We look for the pressure at which GaTe (P6_3/mmc) has a change in volume per atom of -6.4 %, within 0.5 %, and run r2SCAN+D3(BJ) calculations in GPAW 26.7.0 to find it. We pick the answer from 2, 4, 6 and 8 GPa, because those are the only settings we can run.

We begin with 4 GPa, which gives -10.2 %. The value is too low. With only one run we cannot tell the direction, so a second run at 2 GPa follows and gives -6.2 %. With this result inside the tolerance, the search is complete. An interpolation between the runs gives about 2.10 GPa for exactly -6.4 %.